Which of the crystals of space group Cmmm meets a set mean nearest-neighbour distance

This search looked for a mean nearest-neighbour distance of 2.033 Å, within 0.030 Å, among 14 crystals of space group Cmmm. The mean nearest-neighbour distance was computed candidate by candidate with SevenNet-0 in SevenNet 0.13.0.

The candidates and their known mean atomic masses are listed below.

```json
[
  {"candidate": "LiTi3O4", "mean atomic mass (u)": 26.8},
  {"candidate": "Ta2VW3", "mean atomic mass (u)": 160.7},
  {"candidate": "Zr4CN3", "mean atomic mass (u)": 52.4},
  {"candidate": "ScTaO4", "mean atomic mass (u)": 48.3},
  {"candidate": "Na2PrTe2F", "mean atomic mass (u)": 76.8},
  {"candidate": "FeSnF4", "mean atomic mass (u)": 41.8},
  {"candidate": "LiNiF4", "mean atomic mass (u)": 23.6},
  {"candidate": "NbBiO4", "mean atomic mass (u)": 61.0},
  {"candidate": "LaNiHgSi", "mean atomic mass (u)": 106.6},
  {"candidate": "CrW2O9", "mean atomic mass (u)": 47.0},
  {"candidate": "CaZn2Cu3", "mean atomic mass (u)": 60.2},
  {"candidate": "MnCu3", "mean atomic mass (u)": 61.4},
  {"candidate": "RhIrO4", "mean atomic mass (u)": 59.9},
  {"candidate": "Ni3IrSi8", "mean atomic mass (u)": 49.4}
]
```

For crystals of space group Cmmm, earlier results indicated that the mean nearest-neighbour distance was mostly larger when the mean atomic mass was higher. Candidates were picked on that basis. Candidate 1, Ni3IrSi8, gave a mean nearest-neighbour distance of 2.353 Å. Too high. A lower mean atomic mass was sought, and LiNiF4, at 23.6 u, gave 1.895 Å. A straight line through the two latest results set the target near a mean atomic mass of 31.4 u, so LiTi3O4, at 26.8 u, was calculated next. It gave 2.050 Å. With this result inside the tolerance, the crystal was identified and no further candidates were examined. The search used three runs.